Which crystal has an effective hole mass of 0.862 mₑ, within 0.090 mₑ? There are 12 crystals of three elements to choose from. We calculate the effective hole mass for one at a time, with PBE in CP2K. Each candidate's band gap is known from earlier calculations and is shown in the table.

| candidate | structure | band gap (eV) |
|---|---|---|
| Cd3HgS4 | P-4m2 | 0.56 |
| ScAlAs2 | R3m | 1.35 |
| YInN2 | I4_1/amd | 1.12 |
| Al2SnO5 | P-1 | 2.38 |
| Al3InO6 | Cm | 1.23 |
| Ca4SeS3 | Pm-3m | 2.50 |
| Zn4SnS5 | R3m | 1.43 |
| Si4Ge5Sn | Cm | 0.30 |
| Pb2TeS | Pm | 0.51 |
| Y3C2I | P-3m1 | 0.33 |
| KAuBr2 | P-3m1 | 0.87 |
| Al5Sb2P3 | R3m | 0.30 |

What do earlier results tell us? For crystals of three elements, the effective hole mass is mostly larger when the band gap is larger. We pick candidates with this in mind.

Start with Si4Ge5Sn. Its effective hole mass is 0.093 mₑ. The result lies below the target. So we turn to YInN2, which has a larger band gap of 1.12 eV. Its value is 0.634 mₑ. A straight line through the last two results puts the target at a band gap of about 1.47 eV. Of the crystals left, Zn4SnS5 comes nearest, with 1.43 eV. It gives 0.863 mₑ. The search ends here, since this crystal is the one we looked for.